# Finding a crystal with a given minimum optical phonon frequency among crystals of space group Fmmm

Among 11 crystals of space group Fmmm, we look for a minimum optical phonon frequency of 55.04 cm⁻¹ with a tolerance of 4.00 cm⁻¹. The minimum optical phonon frequency of each candidate is calculated with PET-OMAD-S in UPET 0.3.1, one at a time. Earlier calculations give the mean nearest-neighbour distance of each candidate, as listed below.

| candidate | mean nearest-neighbour distance (Å) |
|---|---|
| ZrNb2 | 2.75 |
| VW2Si6 | 2.57 |
| ZrTa2 | 2.81 |
| TaW2 | 2.73 |
| NbW2Si6 | 2.62 |
| Ta2Mo | 2.71 |
| Pt6Si2Ge | 2.47 |
| VW2 | 2.63 |
| TaW2Si6 | 2.62 |
| TiW6 | 2.72 |
| VW4 | 2.66 |

To decide which candidate to try, we use what is known about crystals of space group Fmmm. Earlier results show that those with a larger mean nearest-neighbour distance mostly have a lower minimum optical phonon frequency.

Starting with VW4, we obtain 72.63 cm⁻¹. The value exceeds the target, so a crystal with a larger mean nearest-neighbour distance comes next. For Ta2Mo, with 2.71 Å, the result is 84.98 cm⁻¹. Here the rule of thumb fails. The result for Ta2Mo moved away from the target, so the mean nearest-neighbour distance is not the whole story. We keep searching. To lower the result, we choose a larger mean nearest-neighbour distance. The candidate ZrTa2 (2.81 Å) gives 46.79 cm⁻¹. Linear estimate: a mean nearest-neighbour distance of about 2.79 Å. Nearest candidate left: ZrNb2, with 2.75 Å. Result: 58.58 cm⁻¹. The result lies within the tolerance around the target, which makes this crystal the answer to the search.